The share of Sr replaced by Cs at which Sr (bcc) reaches a target lattice parameter a

The lattice parameter a of Sr (bcc) is calculated at several values of share of Sr replaced by Cs with PBEsol in Quantum ESPRESSO, until it reaches 4.6908 Å to within 0.0050 Å. Runs can be carried out at 0, 3.12, 6.25 and 12.5 %, and nowhere in between.

A first run at 6.25 % yields 4.7245 Å. The result exceeds the target, and a second point is needed to see which way to go. At 12.5 % the value is 4.7782 Å.

On a linear estimate from the two latest runs, the target lies near 2.3 %. The nearest setting is 3.12 %, giving 4.6934 Å. That is close enough to the target of 4.6908 Å, and the search stops after three runs.